We want the pressure at which GaAgTe2 (I-42d) has a volume per atom of 30.1 Å³, to within 0.1 Å³. The runs below use r2SCAN in VASP 6.6.1. Keep in mind that the calculations are available at 0, 0.5, 1 and 2 GPa and at no other settings.

Starting at 0 GPa, we obtain 30.6 Å³. The current value is too high, and pressure lowers the volume per atom. This points to 1 GPa as the next setting. The run gives 30.0 Å³. This falls inside the tolerance, so no further runs are needed. In total the search took two runs. Exactly 30.1 Å³ corresponds, by interpolation between the runs, to about 0.833 GPa.